This page records a search among 15 crystals that contain aluminium for a quasiparticle mass enhancement of 1.179, within 0.020. Each candidate is calculated in turn with PBEsol+DMFT in w2dynamics. All structures had been relaxed beforehand, with r2SCAN. The DMFT results are for the paramagnetic state at 600 K.

From earlier calculations, the following values of maximum lasting d-shell moment are available for the candidates:

| candidate | structure | max. lasting moment of a d shell (μB) |
|---|---|---|
| AlNi5As | P4/mmm | 0.0 |
| AlCuRh2 | P4/mmm | 0.1 |
| Al3Ni | Pmmm | 0.1 |
| Ti6AlSnC2 | Fm-3m | 0.2 |
| AlCo2Ge2 | P-3m1 | 0.1 |
| Al2CuRu | Cmme | 0.1 |
| Al5CoRu4 | P4/mmm | 0.1 |
| TiAlCu2 | P4/mmm | 0.5 |
| Al2PtRu | P4/mmm | 0.0 |
| TiTa2AlC2 | P6_3/mmc | 0.0 |
| Al8FeRuOs2 | Pm | 0.7 |
| Al4FeOs | Pmc2_1 | 0.5 |
| Al5Ru | I4/mcm | 0.1 |
| Ta2Al3Co | R-3m | 0.2 |
| TiAlAg2 | P4/mmm | 0.6 |

For crystals that contain aluminium, earlier results indicate that the quasiparticle mass enhancement is mostly larger when the maximum lasting d-shell moment is larger. This trend was applied when selecting candidates.

The first candidate is Ti6AlSnC2, for which 1.214 is obtained. Since the value is too high, a smaller maximum lasting d-shell moment is looked for. AlCuRh2 (0.1 μB) is chosen and gives 1.169. Since the result lies within the tolerance of the target, the search among the crystals is ended here, after two runs.